Sought: one of 13 crystals that contain phosphorus with a band gap of 0.81 eV, within 0.05 eV. Candidates are calculated one at a time with mBJ in VASP. The structures used here were relaxed with r2SCAN in advance. For all candidates the mean atomic mass is known and listed below.

```
candidate             mean atomic mass (u)
Al4PN3 (Pm)                             23
Al3B2P5 (R3m)                           26
In3AsP2 (Pmm2)                          80
Ga3As2P (Cmc2_1)                        65
In4Sb3P (P-43m)                        107
In4As3P (I-42m)                         89
Al6Sb2As3P (Pm)                         55
Ga3SbAsP (Cm)                           73
Ba6AsPN2 (Fm-3m)                        96
Cu3PSe4 (Pmn2_1)                        67
AlInAsP (Pm)                            62
Al12SbAs2P9 (Cm)                        36
ScNiP (half-Heusler)                    45
```

For crystals that contain phosphorus, earlier results link a higher mean atomic mass to a smaller band gap in most cases. The choice follows this rule.

Al3B2P5 is calculated first and gives 1.71 eV. The value lies above the target, so Ga3SbAsP is chosen for its higher mean atomic mass, 73 u. It yields 1.24 eV. This is too high, so the next candidate has a higher mean atomic mass: Ba6AsPN2, with 96 u. It gives 0.68 eV. Following a linear estimate, the target should lie at a mean atomic mass of about 91 u. No remaining crystal is closer to this than In4As3P, at 89 u. Its result is 0.79 eV. That is close enough to the target, and this crystal is the one looked for.